LDA calculations in SIESTA, one candidate at a time, seek an effective electron mass of 0.56 mₑ (within 0.02 mₑ) among 12 crystals that contain gallium. The structures used here are those relaxed with r2SCAN+D3(BJ).

The band gap of each candidate is known from earlier calculations:

```
candidate,structure,band gap (eV)
Ga3In3Te2Se4,Cm,0.388
GaInS2,P3m1,0.922
Ga7InSe7S,P3m1,0.740
Ga3InSe4,Cm,0.554
Ga2TeSe,Cm,0.973
GaInSeS,R3m,0.671
GaB3N4,Imm2,1.503
Ga3Te2S,C2/m,0.908
GaB2N3,R32,0.752
GaB7N8,Imm2,1.126
Ga6Te4SeS,Cm,0.886
Ga2InSe3,Cm,0.481
```

Among crystals that contain gallium, those with a larger band gap have mostly had a larger effective electron mass in earlier results, and the choice of candidates follows this.

Starting with Ga3In3Te2Se4 gives 0.08 mₑ. This is too low, so a crystal with a larger band gap comes next: Ga2TeSe, with 0.973 eV. It gives 0.17 mₑ. To bring the value up, GaB3N4 with a larger band gap (1.503 eV) is calculated next: 0.56 mₑ. With the result inside the tolerance of the target, this crystal is the one sought. The search took three runs.